## Screening crystals of space group Cm that contain sulfur for one particular band gap

Among 15 crystals of space group Cm that contain sulfur, we look for a band gap of 0.903 eV, within 0.040 eV. Calculations with r2SCAN+D4 in VASP handle one candidate at a time. A separate method, r2SCAN+D3(BJ), was used to relax the structures first. The following table lists the known mean atomic mass of each candidate:

```
candidate     mean atomic mass (u)
GaIn3Te2SeS                  97.55
In4Te2SeS                   103.19
Ga6Se5S                      70.44
Ga3InTe2SeS                  86.28
Al6Se5S                      49.07
In4TeSeS2                    91.25
GaSb3Te2SeS3                 86.54
In6Se5S                      92.99
Bi5SbTe4S5                  122.49
Ga4Se3S                      68.48
Bi5SbS9                      97.01
Bi3SbTeSe3S2                117.73
AlIn7S8                      67.95
Bi5SbTe8S                   147.97
In2SeS                       85.17
```

In earlier results for crystals of space group Cm that contain sulfur, those with a higher mean atomic mass mostly had a smaller band gap. This rule shapes which candidate comes next.

1. The search opens with Ga4Se3S. Its band gap is 1.556 eV.
2. The result is too high. The next pick is In4Te2SeS, with a higher mean atomic mass of 103.19 u. It returns 0.568 eV.
3. A straight line through the last two results puts the target at a mean atomic mass of about 91.42 u. Of the candidates left, In4TeSeS2 comes nearest, at 91.25 u. It gives 1.003 eV.
4. A linear estimate from the last two results points to a mean atomic mass near 93.99 u. The closest remaining candidate is In6Se5S, with 92.99 u. Its result is 0.886 eV.

The result falls within the tolerance. This is the crystal the search set out to find.